Using PET-OMat-S in UPET, candidates among 14 crystals that contain tantalum are calculated one by one until one has a Young's modulus within 10.0 GPa of 285.9 GPa. From earlier calculations, the candidates have the volumes per atom shown in the table.

| candidate | volume per atom (Å³) |
|---|---|
| HfTa2C3 (I4/mmm) | 11.6 |
| TaW3 (Cmmm) | 16.6 |
| TaAs (NiAs type) | 17.5 |
| ZrTa5C6 (P-3m1) | 11.5 |
| TaWSi2Ge2 (Amm2) | 15.0 |
| Ta2NbW3C6 (Cm) | 11.1 |
| TaB2 (P6/mmm) | 9.2 |
| Ta5Mo3 (R32) | 17.6 |
| Zr2Ta3 (R-3m) | 19.8 |
| Ta2W3MoC6 (Cm) | 10.8 |
| Ba2TaRuO6 (Fm-3m) | 13.7 |
| Ta2ReMoP4 (P3m1) | 15.1 |
| TiTa2NbO8 (Pmmm) | 11.9 |
| Ta2CrC2 (R-3m) | 11.9 |

Earlier results for crystals that contain tantalum show that those with a larger volume per atom mostly have a lower Young's modulus. This guides the choice of the next candidate.

First comes TaWSi2Ge2. Its Young's modulus is 311.9 GPa. That is too high, so a crystal with a larger volume per atom comes next: Ta2ReMoP4, with a volume per atom of 15.1 Å³. It gives 302.3 GPa. The result lies above the target, so TaW3, whose volume per atom is larger at 16.6 Å³, is tried. It gives 286.9 GPa. The search therefore ends here, after three runs, with the crystal that reaches 285.9 GPa.